### Adjusting pressure to obtain a given lattice parameter c for Cd4SiSnO8 (P2/m)

Aim: the pressure that brings the lattice parameter c of Cd4SiSnO8 (P2/m) to 9.726 Å, within 0.007 Å. Method: r2SCAN in VASP. The set of settings I can compute is fixed to 0, 1.5, 3, 4.5 and 6 GPa, and no other setting can be checked.

Run 1 is at 0 GPa. It gives 9.760 Å.

So far the value is too high. It is known that pressure usually shortens the lattice parameters. I therefore choose 1.5 GPa as the next setting and obtain 9.722 Å.

That meets the target of 9.726 Å within the tolerance, and the search ends after two runs.